Using Quantum ESPRESSO with PBEsol, a series of runs for TaNbIn2O8 (P2) was made to locate the biaxial strain in the (010) plane that gives a minimum direct gap of 3.45 eV to within 0.01 eV. Only the settings -1.5, -0.75, 0, +0.75 and +1.5 % were accessible in the calculations.

The first run, at −1.5 %, gives 3.62 eV. Here the opening run sat at a limit of the range and came out too high. The search therefore turns to the remaining side, where 0 % gives 3.56 eV.

Still short of the target, the search continues further on at +1.5 %, where the result is 3.44 eV. This lies within the tolerance, so the search ends here. Exactly 3.45 eV would correspond to about +1.375 %, as interpolation between the runs shows.